Adjusting the share of As replaced by Sb to give Ga2In2AsP3 (Pmm2) a chosen density

The aim is a density of 4.71 g/cm³ for Ga2In2AsP3 (Pmm2), within 0.01 g/cm³, by changing the share of As replaced by Sb. Each setting was calculated with PET-OMat-S, using UPET. Since the calculations can only be done at 0, 33.3, 66.7 and 100 %, the question really comes down to which of these settings gets closest.

A first run at 0 % gives 4.59 g/cm³.

Starting at an extreme setting has a useful consequence here: the value was too low, so every remaining candidate lies on the same side. The next run used 33.3 % and returned 4.63 g/cm³.

From the last two runs, a linear estimate gives about 100 %. Taking the nearest available setting, 100 %, the result is 4.72 g/cm³.

This result is within the tolerance, which ends the search.